Calculations with PET-OMAD-S in UPET are performed on one candidate at a time to find which of 13 crystals of three elements has a transverse speed of sound of 3.63 km/s, within 0.10 km/s.

As a starting point, the volume per atom of each candidate, as determined in earlier calculations, is shown below.

| candidate | volume per atom (Å³) |
|---|---|
| Sc4As3P (Pm-3m) | 19.4 |
| Mg3Cu2Ag3 (C222) | 15.9 |
| CdHg5Te6 (P31m) | 34.6 |
| PdPtTe2 (P-3m1) | 21.4 |
| K2AuP (Cmcm) | 27.2 |
| RuTeSe (Pmn2_1) | 20.3 |
| Ag3PtSn4 (P2/m) | 21.8 |
| V2RuW (Heusler) | 13.6 |
| In5Sb3As2 (I-4m2) | 32.0 |
| NbV2B6 (R-3m) | 8.2 |
| Zn4SeO3 (P-43m) | 13.9 |
| NaGaSe2 (R-3m) | 21.4 |
| Cs2SeBr6 (Fm-3m) | 33.8 |

Earlier results for crystals of three elements show that those with a larger volume per atom mostly have a lower transverse speed of sound. This trend was used to guide the choice of candidates.

The search is begun with PdPtTe2, giving 1.47 km/s.

This result is too low, so a crystal with a smaller volume per atom is taken next: V2RuW, with a volume per atom of 13.6 Å³. It gives 3.17 km/s.

The value is too low, and NbV2B6, having a smaller volume per atom of 8.2 Å³, is therefore examined. It gives 5.88 km/s.

No further crystal was identified. From the results obtained so far and the rule used to guide the search, the desired crystal is expected to have a volume per atom between 8.2 Å³ and 13.6 Å³, yet none of the remaining candidates falls in this interval. The closest value was found for V2RuW, at 3.17 km/s.